For LaAlO3 (cubic perovskite), the question is which pressure gives a change in volume per atom of -5.33 % within 0.20 %. It is answered with PBE calculations, run in Quantum ESPRESSO. For this question the available settings are 3, 6, 9 and 12 GPa. No other values can be computed.

Starting at 9 GPa, the calculation gives -4.18 %.

This lies above the target. To see which way the value moves, a second run is made at 3 GPa, which gives -1.50 %.

The last two results, joined by a straight line, reach the target at about 11.6 GPa. A run at 12 GPa, the nearest setting, gives -5.40 %.

This is close enough to the target to fall within the tolerance, and the search finishes with three runs.